## A screen of crystals that contain europium by volume per atom

Our aim was to find a candidate among 16 crystals that contain europium with a volume per atom within 0.4 Å³ of 14.2 Å³. The calculations were done one crystal at a time in VASP with PBE+U.

Here is the mean atomic mass of each candidate, which is known before the search starts.

```
candidate    structure  mean atomic mass (u)
EuIr2As2        P3_221                137.25
EuGa2Fe6Ge4     P6/mmm                 70.54
Eu2PdSi3        P6/mmm                 82.43
LiEuP             Pnma                 63.29
EuGa3Ru6Ge       P-6m2                 94.56
EuIrAs           P2_13                139.70
EuRu4P2       P4_2/mnm                 88.31
SmEu2Ru2Ge2       Pbcm                114.53
EuPt2Bi2        P4/nmm                192.02
Eu3Pd13B2       P6/mmm                103.39
EuSi2B2         I4/mcm                 45.95
EuCo10Si2       P4/nmm                 61.34
EuPd2Sb2        P4/nmm                121.66
EuYIr2As4         Immm                115.62
Eu2Ga12Ni       P4/nbm                 79.95
EuHg2P4           Fddd                 96.72
```

For crystals that contain europium, a higher mean atomic mass usually goes along with a larger volume per atom, based on earlier results. This helped us choose the next candidate. The first candidate is EuYIr2As4, and its volume per atom comes out as 20.0 Å³. This is higher than we want, so we went to EuCo10Si2, whose mean atomic mass of 61.34 u is lower. We get 12.3 Å³. A linear estimate based on the last two results gives a mean atomic mass of about 74.73 u. Of the remaining crystals, EuGa2Fe6Ge4 is closest at 70.54 u, and its result is 14.3 Å³. This crystal fits the target of 14.2 Å³, and the search ends after three runs.